## Locating a target density for PdTe2 (CdI2 type) by varying the biaxial strain in the (0001) plane

We seek the biaxial strain in the (0001) plane at which PdTe2 (CdI2 type) attains a density of 7.979 g/cm³, within 0.010 g/cm³, using PBE calculations in VASP. Calculations are, however, available only at -2, -1, 0, +1 and +2 %, so the answer must be drawn from these settings alone.

At +2 %, the calculation yields 7.779 g/cm³. +1 % is the setting taken next. The reasoning is straightforward: the value is at present too low, and stretching a crystal usually lowers its density. At +1 % the calculation gives 7.846 g/cm³.

Taking the last two results to lie on a straight line gives an estimate of about -1.0 %, and the run is made at the nearest available setting, -1 %. It gives 7.985 g/cm³. With the target met to within the tolerance, nothing further is required.